We seek the share of Ga replaced by Al that brings the formation energy of GaInN2 (Cm) to -0.2728 eV/atom. The tolerance is 0.0200 eV/atom. Calculations use PBE in ABINIT 10.8.3. Calculations are available only at 0, 33.3, 66.7 and 100 %.

Run one uses 0 % and gives -0.1357 eV/atom. The search began at an end of the available settings. That result exceeds the target. The next candidate is 33.3 %, on the only side left. It yields -0.2861 eV/atom. It matches the target of -0.2728 eV/atom within the tolerance. No further runs are needed.